### Adjusting the biaxial strain in the (110) plane until Si3Ge (P-4m2) has the required volume per atom

I looked for the biaxial strain in the (110) plane at which the volume per atom of Si3Ge (P-4m2) hits 20.888 Å³ (tolerance 0.040 Å³), using PET-OMAD-S in UPET. Runs are only available at 0, +1.2, +2.4 and +3.6 %.

First run at 0 %, result 20.599 Å³.

The value is too low, and since stretching a crystal usually gives it more volume, the next run uses +1.2 %. It gives 20.862 Å³.

This is within the tolerance, and the search is done.